Memo: which of the crystals that contain lutetium meets the wanted band gap

I am looking for a crystal among 11 crystals that contain lutetium whose band gap is 1.1 eV, give or take 0.2 eV. Each candidate is calculated separately with PBE in GPAW.

Known values of the mean atomic mass for all candidates:

| candidate | structure | mean atomic mass (u) |
|---|---|---|
| LuNiSb | half-Heusler | 118 |
| LaLuSc2O6 | P-3m1 | 50 |
| LuAlO3 | R3m | 50 |
| Lu2Se2S | P-6m2 | 108 |
| LuBO3 | R-3c | 47 |
| Lu2Zn3In3 | Pmm2 | 111 |
| LuGaO3 | P6_3/mmc | 59 |
| LuAl2BiO6 | R3 | 53 |
| LuYTa2O8 | P2 | 63 |
| LaLuTa2S8 | Cm | 78 |
| Li2LuMg | Heusler | 53 |

Earlier results for crystals that contain lutetium show that those with a higher mean atomic mass mostly have a smaller band gap. This relation guides the choice among the candidates.

For LuBO3, the first candidate, I get 5.0 eV. The value lies above the target, which points to a higher mean atomic mass. The next candidate is Lu2Se2S, with 108 u, and it yields 1.0 eV. That is within tolerance of the target, so this is the crystal the search was for.